# Locating a desired ionisation energy among films that contain aluminium

Among 9 films that contain aluminium, one with an ionisation energy of 5.595 eV, within 0.040 eV, was searched for by calculating candidates one by one with revTPSS in VASP 6.6.1. Each structure had been relaxed with r2SCAN before the present calculations. As a starting point, the following table gives the band gap of each candidate from earlier calculations.

| candidate | crystal structure | film | band gap (eV) |
|---|---|---|---|
| AlN(10-10) | wurtzite | 16.2 Å | 2.9 |
| ScAl2InN4(11-20) | P3m1 | 8.3 Å | 1.5 |
| AlGa2In2Sb5(11-20) | R3m | 4.5 Å | 1.2 |
| Al4SbAsP2(11-20) | R3m | 4.1 Å | 2.1 |
| Al2GaAs2P(010) | Imm2 | 5.9 Å | 0.5 |
| Sc3AlInN5(010) | Imm2 | 9.0 Å | 1.0 |
| Al5SbAs3P(11-20) | R3m | 4.0 Å | 2.0 |
| AlSiP3(001) | Pnma | 6.1 Å | 1.3 |
| Al3In2P5(11-20) | R3m | 6.0 Å | 0.7 |

Guided by earlier results for films that contain aluminium, candidates were chosen on the basis that a larger band gap mostly goes with a higher ionisation energy among them. We began with Al2GaAs2P(010), whose ionisation energy comes out as 5.421 eV. With the value below the target, we turned to Al3In2P5(11-20), whose band gap is larger at 0.7 eV, giving 5.533 eV. From the last two results, a straight line meets the target at a band gap of roughly 0.8 eV. Among those left, Sc3AlInN5(010) is nearest with 1.0 eV, and its result is 3.893 eV. This step, to Sc3AlInN5(010), went against the rule of thumb, indicating that the band gap alone does not decide. The search was continued. Next, AlN(10-10) was chosen for its larger band gap of 2.9 eV, since the previous value was too low. It yields 5.619 eV. The search among crystals stopped here, with the sought crystal identified after four runs.